# Setting the density of MgGe2SnN4 (Cm) through the choice of biaxial strain in the (001) plane

Task: find the biaxial strain in the (001) plane at which MgGe2SnN4 (Cm) has a density of 5.55 g/cm³ ± 0.02 g/cm³, using PET-MAD-S 1.6+D3(BJ) in UPET. The available settings are -2.4, -1.2, 0, +1.2 and +2.4 %, and no others.

A first calculation at +1.2 % yields 5.34 g/cm³. The current result is too low. Because stretching a crystal usually lowers its density, the step goes to 0 %. It gives 5.43 g/cm³.

A straight line through the last two results points to roughly -1.6 %. We take -1.2 %, the nearest setting available, and get 5.51 g/cm³. The target is still not reached after a step in the right direction, so the next run is at -2.4 %: 5.61 g/cm³. Between the neighbouring settings -2.4 % and -1.2 % the result passes 5.55 g/cm³, yet both miss the tolerance. The nearer is -1.2 % at 5.51 g/cm³, and interpolating between them gives roughly -1.7 %.